We search 10 films with (10-10) faces that contain cobalt for one with a maximum atomic spin moment of 1.5 μB to within 0.1 μB, running PBE calculations in Quantum ESPRESSO one candidate at a time. The table below lists the density of states near the Fermi level for every candidate, taken from earlier calculations.

```
candidate	crystal structure	film	DOS within 0.2 eV of the Fermi level (states/eV per atom)
CoCu(10-10)	NiAs type	6.5 Å	1.04
ZnCo(10-10)	P6/mmm	7.1 Å	0.93
CoRh(10-10)	R-3m	5.3 Å	1.49
CoRu3(10-10)	–	9 Å, Co at the surface	1.27
CoRu(10-10)	P-3m1	4.6 Å	1.35
AlCo(10-10)	R-3m	5.5 Å	0.88
Ti3CoO2(10-10)	–	10 Å, Co at the surface	0.38
Co(10-10)	hcp	6.5 Å	0.99
CoPd(10-10)	R-3m	6.2 Å	1.25
CoIr(10-10)	NiAs type	9.2 Å	1.45
```

In earlier results for films with (10-10) faces that contain cobalt, density of states near the Fermi level and maximum atomic spin moment mostly rise together: a higher density of states near the Fermi level tends to mean a larger maximum atomic spin moment.

1. The search begins with CoCu(10-10), which gives 1.8 μB.
2. With the result above the target, the next choice is ZnCo(10-10), which has a lower density of states near the Fermi level of 0.93 states/eV per atom. Its result is 1.6 μB.

That matches the target of 1.5 μB, so this is the crystal we were looking for, found after two runs.